The question was which of 15 crystals that contain bromine had a Young's modulus of 21.4 GPa, within 1.0 GPa. The Young's modulus was calculated for one candidate at a time with PET-OMAD-S in UPET 0.3.1.

Earlier calculations had given the volume per atom for each candidate, listed in the table below.

| candidate | volume per atom (Å³) |
|---|---|
| Sr5Br8Cl2 (P4/n) | 29.8 |
| CuBr (zinc blende) | 21.8 |
| Sr4IBr7 (Cm) | 37.6 |
| KHgBr3 (cubic perovskite) | 33.2 |
| Cu2HgBr4 (I-42m) | 26.5 |
| K2PtBr4 (P4/mmm) | 33.1 |
| Cs3RbBr4 (Pm-3m) | 45.1 |
| Cs2CuAsBr6 (P4/mmm) | 29.7 |
| Na4I3Br (Pm-3m) | 31.3 |
| Mg6As2PBr3 (R32) | 25.2 |
| MgZr2BrN3 (P4/mmm) | 14.1 |
| La2GaBiBr3 (P4/mmm) | 32.4 |
| CsRbTiI3Br3 (C2) | 36.4 |
| Pb4IBr7 (Cm) | 37.0 |
| CsHgIBr2 (P4/mmm) | 36.4 |

Earlier results for crystals that contain bromine showed that those with a larger volume per atom mostly had a lower Young's modulus, and this guided the choice of candidates. For the first candidate, La2GaBiBr3, the result was 41.3 GPa. The value lay above the target, so CsRbTiI3Br3, with a larger volume per atom (36.4 Å³), followed. It gave 13.1 GPa. Since the value fell short of the target, the next candidate was KHgBr3, with a smaller volume per atom of 33.2 Å³. Its result was 21.9 GPa. With this result the crystal sought was found, and no further candidates were calculated.